For KLiTe (P4/nmm), the question is which share of Te replaced by S gives a Young's modulus of 36.8 GPa within 1.0 GPa. It is answered with PBEsol calculations, run in VASP. The choice is limited to 0, 25, 50, 75 and 100 %, since these are the only settings at which runs can be made.

Starting at 75 %, the calculation gives 40.1 GPa. This lies above the target. To see which way the value moves, a second run is made at 100 %, which gives 47.5 GPa. The result moved further from the target, so the next setting is 50 %, on the other side. It gives 34.1 GPa. Neither of the adjacent settings 50 % and 75 % gives a result within the tolerance, although the target of 36.8 GPa lies between them. The nearer one is 50 %, with 34.1 GPa. If the result varied linearly between them, the target would be reached at about 61 %.